Searching crystals of two elements for a target elastic constant C11

To determine which of 11 crystals of two elements has an elastic constant C11 of 151.0 GPa (tolerance 10.0 GPa), successive MACE-MPA-0 calculations were performed in MACE 0.3.16, one candidate at a time.

For reference, the previously calculated mean nearest-neighbour distance of each candidate is given in the table.

```
candidate     structure  mean nearest-neighbour distance (Å)
AlTe          rock salt                               2.9389
TiPd3        Cu3Au type                               2.7760
Co4Rh            I4/mmm                               2.4936
Al2Ir             P-62m                               2.5837
YIr5             P6/mmm                               2.7178
WO3              P4/nmm                               1.8863
Li2S       antifluorite                               2.4813
VSi2             P6_222                               2.4745
Ge5C3             P-43m                               2.0896
NiBi2              P31m                               2.6752
YB6               Pm-3m                               1.8357
```

For crystals of two elements, previous calculations indicate that those with a larger mean nearest-neighbour distance mostly have a lower elastic constant C11, and the next candidate was chosen on this basis.

For the first candidate, VSi2, the calculation gave 424.9 GPa. Since the value was too high, TiPd3 was calculated next, its mean nearest-neighbour distance of 2.7760 Å being larger. The result was 296.1 GPa. With the result above the target, the search moved to AlTe, whose mean nearest-neighbour distance is larger at 2.9389 Å, and obtained 93.2 GPa. On the basis of the results obtained so far and the rule that guided the search, the sought crystal should have a mean nearest-neighbour distance between 2.7760 Å and 2.9389 Å. None of the untried candidates falls within this range. The closest value found was that of AlTe, at 93.2 GPa.